# Determination of the biaxial strain in the (10-10) plane that gave PbSb2O6 (P-31m) the wanted maximum zone-centre phonon frequency without LO shift

The task was to find the biaxial strain in the (10-10) plane at which the maximum zone-centre phonon frequency without LO shift of PbSb2O6 (P-31m) reached 652.14 cm⁻¹, within 0.50 cm⁻¹. This was determined with r2SCAN calculations in the unnamed plane-wave code. Runs were restricted to 0, +0.8, +1.6 and +2.4 %.

A first calculation at +2.4 % returned 648.78 cm⁻¹.

The initial setting was at one end of the range, and the result was too low. All remaining candidates lay on one side of it. The next run used +1.6 % and gave 651.87 cm⁻¹.

The result met the target of 652.14 cm⁻¹ within the tolerance, so no further runs were made.